Finding the pressure at which TiSnPb2O6 (Pmm2) reaches a wanted change in volume per atom

I want the pressure at which TiSnPb2O6 (Pmm2) has a change in volume per atom of -3.1 %, to within 0.2 %. To find it, I run PBEsol calculations in SIESTA. I can only carry out calculations at 2, 4, 6 and 8 GPa and at no other setting.

The first run, at 8 GPa, gives -5.7 %. I began with the setting at the end of the range. The value there is too low, so the remaining candidates all lie on one side, and I continue with 6 GPa, which gives -4.5 %.

A straight line through the last two runs reaches the target at about 3.7 GPa. The nearest available setting is 4 GPa, which gives -3.2 %. This is within the tolerance, so the search ends here after three runs.